Among 9 crystals of three elements, which reaches a mean nearest-neighbour distance of 2.20 Å to within 0.03 Å? GPAW 26.7.0 calculations with PBE, one candidate at a time, will tell.

The mean atomic mass of each candidate is already known:

```
candidate  structure  mean atomic mass (u)
CaZnO2          P3m1                    34
CdCu2Sn        P-6m2                    90
CdSnS3           R-3                    65
MgSc2Tl      Heusler                    80
Al6CuIr        P-6m2                    52
NbWC2         P4/mmm                    75
Al3SiB5         Amm2                    18
SrSi2Sn2       P-3m1                    76
HfTiN2         P-3m1                    64
```

Earlier results for crystals of three elements show that those with a higher mean atomic mass mostly have a larger mean nearest-neighbour distance. This guides the choice of candidates.

1. First run: Al3SiB5, giving 1.97 Å.
2. Below the target. Next is CaZnO2, whose mean atomic mass is higher at 34 u, with a result of 2.05 Å.
3. The linear estimate is a mean atomic mass of about 64 u. Of the remaining candidates, HfTiN2 comes closest with 64 u, and it gives 2.22 Å.

This crystal matches the target value 2.20 Å, so the search stops after three runs.